## Screening mercury-doped crystals by change in volume per atom

The goal is a change in volume per atom of 2.181 %, within 0.200 %. The candidates are 9 mercury-doped crystals. We calculate them one after the other with r2SCAN+D4, using the unnamed plane-wave code. For each candidate, the distance to the site's neighbours is known from earlier work. Here are the values.

<table>
<tr><th>candidate</th><th>crystal structure</th><th>defect</th><th>mean distance to neighbours (Å)</th></tr>
<tr><td>Ga3InSe4</td><td>P2_1/m</td><td>Hg-doped, cell of 32 atoms</td><td>2.62</td></tr>
<tr><td>InAgO2</td><td>R-3m</td><td>Hg-doped, cell of 28 atoms</td><td>2.33</td></tr>
<tr><td>Li2O</td><td>antifluorite</td><td>Hg-doped, cell of 48 atoms</td><td>2.35</td></tr>
<tr><td>Al4Ga2As3P3</td><td>P3m1</td><td>Hg-doped, cell of 48 atoms</td><td>2.52</td></tr>
<tr><td>ZnCN2</td><td>I-42d</td><td>Hg-doped, cell of 48 atoms</td><td>2.27</td></tr>
<tr><td>RbAu</td><td>CsCl type</td><td>Hg-doped, cell of 32 atoms</td><td>3.66</td></tr>
<tr><td>AlAgO2</td><td>R-3m</td><td>Hg-doped, cell of 28 atoms</td><td>2.22</td></tr>
<tr><td>Al2Cu</td><td>Cmcm</td><td>Hg-doped, cell of 36 atoms</td><td>2.79</td></tr>
<tr><td>LaAlO3</td><td>R-3c</td><td>Hg-doped, cell of 70 atoms</td><td>2.14</td></tr>
</table>

Earlier results for mercury-doped crystals show a pattern. Those with a larger distance to the site's neighbours mostly have a smaller change in volume per atom. This guides our choice.

First we calculate Hg-doped LaAlO3. Its change in volume per atom is 2.980 %.

The value is above the target. So the next crystal should have a larger distance to the site's neighbours. Hg-doped ZnCN2 has 2.27 Å, and it gives 2.086 %.

This value is close enough to 2.181 %. We have found our crystal.